# Biaxial strain in the (0001) plane needed for a chosen band gap in LiNbO2 (P6_3/mmc)

At what biaxial strain in the (0001) plane does the band gap of LiNbO2 (P6_3/mmc) reach 1.75 eV, within 0.01 eV? Calculations with PBEsol in Quantum ESPRESSO were used to find out. Bear in mind that we can only look at -1.5, -0.75, 0, +0.75 and +1.5 %, since those are the settings for which runs can be done here.

Starting from 0 %, the first result is 1.67 eV. This falls short of the target, but a single run cannot tell which way to go. A second run at +0.75 % gives 1.62 eV. From the last two runs, a linear estimate places the target at about -1.20 %. At -1.5 %, the closest available setting, the result is 1.75 eV. That is close enough to the target of 1.75 eV, and the search ends.